The task is to find, among 11 crystals that contain zinc, one whose band gap is 2.921 eV within 0.100 eV. The band gap comes from PBE calculations in SIESTA 5.4.2, run for one candidate at a time.

The formation energy of each candidate is already known from earlier calculations:

| candidate | structure | formation energy (eV/atom) |
|---|---|---|
| ZnAl2O4 | spinel | -2.6514 |
| ZnSnTeSe | P3m1 | -0.3125 |
| Zn2CdCuO4 | Pm | -1.0307 |
| ZnCd3O4 | Imm2 | -1.1447 |
| MnZnSe2 | R3m | -0.5446 |
| SrZnPdPb2 | I-4m2 | -0.2970 |
| ZnCO3 | R-3c | -1.5412 |
| Mg5ZnAl3GaO12 | Cm | -2.4991 |
| La3ZnO4 | P-43m | -2.4869 |
| ZnHg2N2 | I4/mmm | 0.6477 |
| CaZn3O4 | Pm | -1.8436 |

Among crystals that contain zinc, a higher formation energy has mostly gone with a smaller band gap in earlier results, so the next candidate is chosen accordingly.

For ZnAl2O4, the first candidate, the result is 3.918 eV.

Too high. The next candidate is CaZn3O4, whose formation energy is higher at -1.8436 eV/atom, and it gives 1.452 eV.

Drawing a straight line through the last two results gives a formation energy of roughly -2.3248 eV/atom. The closest remaining match is La3ZnO4 at -2.4869 eV/atom, with a result of 0.000 eV.

This run on La3ZnO4 did not follow the expected trend, so the formation energy is not the only thing that counts. The search continues. To bring the value up, the next candidate has a lower formation energy: Mg5ZnAl3GaO12 (-2.4991 eV/atom). The result is 2.865 eV.

That is within the tolerance, so this crystal is the one being looked for.